Which of the films with (100) faces that contain germanium meets the ionisation energy target

Among 11 films with (100) faces that contain germanium, one with an ionisation energy of 4.66 eV, within 0.10 eV, is sought. Each candidate gets its own PBE calculation in GPAW. Structures were relaxed beforehand with PBEsol. From earlier calculations, band gap for each candidate is as follows.

```
candidate       crystal structure             film  band gap (eV)
Si3GeSn2(100)                Imm2  4.1 Å, H-capped          1.499
Si5Ge4C(100)                 Imm2            3.7 Å          0.722
Si5Ge(100)                  I-4m2  7.7 Å, H-capped          1.263
GeO2(100)                P4_12_12            5.0 Å          3.620
Li2GeO3(100)               Cmc2_1            9.6 Å          3.827
SiGeSn(100)                  Imm2  8.2 Å, H-capped          0.954
Si3Ge2Sn(100)                Imm2  8.0 Å, H-capped          0.881
SiGeSn2O8(100)               Cmm2            9.6 Å          0.964
Si3GeC2(100)                 Imm2            9.6 Å          0.564
Si3Ge2C(100)                I-4m2            3.6 Å          0.185
SiGeO4(100)                  P2_1            4.4 Å          4.379
```

Among films with (100) faces that contain germanium, a larger band gap has mostly gone with a higher ionisation energy in earlier results, so that guides which candidate to try.

The search begins with Li2GeO3(100), whose ionisation energy is 6.15 eV.

Since the value is too high, Si3GeSn2(100) is tried next for its smaller band gap of 1.499 eV. It gives 4.78 eV.

A straight line through the last two results puts the target at a band gap of about 1.295 eV. Of those left, Si5Ge(100) comes nearest (1.263 eV) and gives 4.62 eV.

The search ends here, with this crystal as the answer.